Search for a target effective hole mass among crystals of three elements

Which of 13 crystals of three elements has an effective hole mass of 0.9 mₑ, within 0.1 mₑ? The effective hole mass is calculated for one candidate at a time with PBE in the unnamed code.

The table lists the minimum direct gap of each candidate as obtained in earlier calculations.

| candidate | minimum direct gap (eV) |
|---|---|
| Ga4InP5 (R3m) | 0.9 |
| Li6BiAs (P4/mmm) | 0.6 |
| Mg4Bi2O9 (P-3c1) | 1.2 |
| CaZnO2 (P-6m2) | 1.1 |
| ZnBe3Se4 (P-43m) | 2.8 |
| NaTaS3 (R3c) | 1.0 |
| Cd2P2O7 (C2/m) | 3.4 |
| MgGeAs2 (Pna2_1) | 0.6 |
| LuTaO4 (P-4m2) | 2.8 |
| Sc3BN4 (Cmc2_1) | 1.3 |
| ScTaO4 (P-4m2) | 2.9 |
| Sc3Al2N5 (I4/mmm) | 0.4 |
| TiSi2C3 (I-4m2) | 0.9 |

In earlier results for crystals of three elements, those with a larger minimum direct gap mostly showed a larger effective hole mass. Candidates are chosen with this in mind. The first candidate, Li6BiAs, gives an effective hole mass of 0.3 mₑ. To raise the result, Sc3BN4, with a larger minimum direct gap of 1.3 eV, is calculated next: 1.2 mₑ. From the last two results, a linear estimate gives a minimum direct gap of about 1.1 eV. The closest candidate left is CaZnO2 (1.1 eV), which gives 1.2 mₑ. Too high, so the search turns to a smaller minimum direct gap, choosing Ga4InP5 (0.9 eV), which gives 0.2 mₑ. A straight line through the last two results puts the target at a minimum direct gap of about 1.0 eV. Of those left, NaTaS3 comes nearest (1.0 eV) and gives 0.9 mₑ. This meets the target of 0.9 mₑ within the tolerance, so the crystal is the one looked for.